Finding a crystal with a target formation energy among crystals of four elements

Among 13 crystals of four elements, the goal is a formation energy of -0.7105 eV/atom, within 0.1000 eV/atom. Candidates are calculated individually with PBEsol using Quantum ESPRESSO 7.5.

The table below lists the mean nearest-neighbour distance of each candidate, as known from earlier calculations.

| candidate | mean nearest-neighbour distance (Å) |
|---|---|
| AlHgSbSe (R3m) | 2.546 |
| AlGa2SbN4 (P-4m2) | 1.977 |
| MgTi2PbO6 (I4mm) | 1.927 |
| CsLiTa2O6 (Pmm2) | 1.976 |
| MgPbSeC (R3m) | 2.318 |
| Ti2V2CN (C2/m) | 2.006 |
| Ti3NbAl2N2 (P3m1) | 2.260 |
| Ti3CoPd2Ge3 (Amm2) | 2.464 |
| AgAuPdSn2 (P3m1) | 2.729 |
| CaLaScO4 (I4mm) | 2.020 |
| Mg3Hg3Te4Se2 (P3m1) | 2.720 |
| BaPb3S4O12 (Pm) | 1.745 |
| Ba2HfNbO6 (P4/mmm) | 2.216 |

Earlier results show that, for crystals of four elements, those with a larger mean nearest-neighbour distance mostly have a higher formation energy. The choice of candidates follows this. Starting with MgTi2PbO6, the calculated formation energy is -2.6130 eV/atom. That is too low, so the next candidate should have a larger mean nearest-neighbour distance: Ti3CoPd2Ge3, with 2.464 Å. It gives -0.7121 eV/atom. So this is the one, and the search ends after two runs.